# Looking for a target minimum direct gap among crystals of four elements

The question here is which of 12 crystals of four elements has a minimum direct gap of 1.025 eV, within 0.100 eV. We calculate the minimum direct gap for one candidate at a time with PBE in VASP.

For each candidate, the volume per atom is already known from earlier calculations:

\begin{tabular}{lrr}
\hline
candidate & structure & volume per atom (Å³) \\
\hline
Sr2TaAlO6 & P4/mmm & 12.4 \\
AlGaBN3 & C222\_1 & 9.2 \\
MgHg3Ge2Se8 & C2 & 27.9 \\
Zn3Cd5SeS7 & R3m & 24.3 \\
CdHgC2O6 & R-3 & 12.5 \\
SrHf2PbO6 & Pmm2 & 14.4 \\
Zn2Cd4Te3Se3 & Cm & 30.7 \\
Rb2K2Se3S3 & Cm & 32.5 \\
InAsTeS2 & Imm2 & 31.5 \\
Y2Al5BN8 & P3m1 & 11.8 \\
CsPH2O4 & P2\_1/m & 15.4 \\
ScNbSi2O8 & I-4m2 & 10.6 \\
\hline
\end{tabular}

For crystals of four elements, earlier results suggest that the volume per atom and the minimum direct gap tend to move in opposite directions: a larger volume per atom mostly means a smaller minimum direct gap. That guides which candidate to try.

1. The first candidate, InAsTeS2, gives 0.267 eV.
2. To bring the value up, we choose a crystal with a smaller volume per atom, namely MgHg3Ge2Se8 (27.9 Å³). The result is 0.520 eV.
3. The result is below the target, so we move to a smaller volume per atom and try Zn3Cd5SeS7, at 24.3 Å³. It gives 1.066 eV.

The result falls inside the tolerance, so this crystal is the one we were after.